**Finding a crystal with a target density among crystals that contain niobium**

Using SevenNet 0.13.0 with SevenNet-0, we calculate the density of 14 crystals that contain niobium one by one until one comes to 9.052 g/cm³, within 0.300 g/cm³. The following table gives the known mean atomic mass for all candidates.

```
candidate                  mean atomic mass (u)
ZrHfTa2Nb2V2C8 (R3m)                      63.46
NbW3 (Cmmm)                              161.11
HfTiNb2O8 (Pm)                            45.01
Zr2NbO6 (Immm)                            41.26
Nb2SnC (P6_3/mmc)                         79.13
Hf4TaNb3Re4 (P2/m)                       159.87
NbAlRu2 (P4/mmm)                          80.51
NbCrWN3 (Imm2)                            61.79
CsNbS3 (cubic perovskite)                 64.40
Nb3MoN4 (P-6m2)                           53.84
Nb6C5S (P-31m)                            54.13
TaNbN (P3m1)                              95.95
NbSnPb2O6 (P4/mmm)                        72.20
TiNb2O6 (P-3m1)                           36.63
```

For crystals that contain niobium, earlier results link a higher mean atomic mass to a higher density in most cases. Candidates are picked with this in mind.

The first candidate is CsNbS3, and its density comes out as 4.449 g/cm³. The result falls short of the target. We move to a higher mean atomic mass and take TaNbN (95.95 u), which yields 11.594 g/cm³. A linear estimate from the last two results gives a mean atomic mass of about 84.73 u. The closest remaining candidate is NbAlRu2, at 80.51 u, which yields 9.033 g/cm³. This crystal falls within the tolerance and is therefore the match. The search took three runs.